Here is our question. At which biaxial strain in the (001) plane does the minimum direct gap of ZrHf3O8 (P-4m2) reach 6.997 eV, within 0.020 eV? We answer it with PBE0@PBE calculations in GPAW 26.7.0. All structures had been relaxed in advance. That relaxation used PBE, a different method. Keep in mind that only a few settings are available. They are -2.4, -1.2, 0, +1.2 and +2.4 %.

First we try -1.2 %. We obtain 7.194 eV. The result is above the target. We do not yet know the direction to move. We try -2.4 % and get 7.200 eV.

This step made things worse. We try the opposite side instead, at +1.2 %. There we obtain 6.999 eV. This is within the tolerance. So the search stops here.